**Picking out one of the crystals that contain indium by its band gap**

The search covers 11 crystals that contain indium, looking for a band gap of 1.953 eV within 0.080 eV, and each candidate is calculated individually with PBE in Quantum ESPRESSO. These calculations start from structures that had already been relaxed with PBEsol. For all candidates the mean atomic mass is known in advance, as shown in the following table.

| candidate | mean atomic mass (u) |
|---|---|
| Al3In2Sb2As3 (R3m) | 77.9 |
| ZnAlInO4 (R3m) | 38.7 |
| InOF (Fddd) | 49.9 |
| Sc2InN3 (P-3m1) | 41.1 |
| In2Cu (C2/m) | 97.7 |
| InAlN2 (R-3m) | 42.5 |
| Cs2InCoF6 (Fm-3m) | 55.4 |
| Ga2InBiO6 (P-3m1) | 55.9 |
| Zn3GaInO6 (R3m) | 43.3 |
| ScZnInO4 (R3m) | 41.3 |
| Al2GaInSe6 (P-3m1) | 71.2 |

For crystals that contain indium, earlier results show that the band gap is mostly smaller where the mean atomic mass is higher, so the search follows that trend. First up is In2Cu, with a result of 0.000 eV. As the result lies below the target, the search continues with InOF, where the mean atomic mass is lower at 49.9 u, and obtains 1.569 eV. Being too low, this calls for a candidate with a mean atomic mass that is lower. ScZnInO4, at 41.3 u, gives 1.917 eV. That matches the target of 1.953 eV, and the search ends after three runs.